Setting the volume per atom of ZrAs (P6_3/mmc) by adjusting the biaxial strain in the (0001) plane

I ask at which biaxial strain in the (0001) plane the volume per atom of ZrAs (P6_3/mmc) reaches 21.1 Å³, within 0.1 Å³, and answer this with MACE-MPA-0 calculations in MACE 0.3.16. For this question I was limited to 0, +1.2, +2.4 and +3.6 %.

A first calculation at 0 % results in 20.5 Å³.

At this point my result was too low. It is known that stretching a crystal usually gives it more volume, so the next setting I chose was +2.4 %, and it yielded 21.1 Å³. This is close enough to 21.1 Å³ to meet the tolerance, and I stopped there.